Target maximum zone-centre phonon frequency without LO shift of CdS (wurtzite): scan over biaxial strain in the (0001) plane

The question was at which biaxial strain in the (0001) plane the maximum zone-centre phonon frequency without LO shift of CdS (wurtzite) would come to 285 cm⁻¹, with a tolerance of 1 cm⁻¹. Calculations with PBE in VASP 6.6.1 were used to answer it. The available settings were -0.8, 0, +0.8 and +1.6 %, and no runs were made at other values.

At 0 %, the first calculation gave 281 cm⁻¹. The value was below the target. Since a single run gave no direction, we tried -0.8 % next, which gave 284 cm⁻¹. The value fell within the tolerance around the target of 285 cm⁻¹, which ended the search.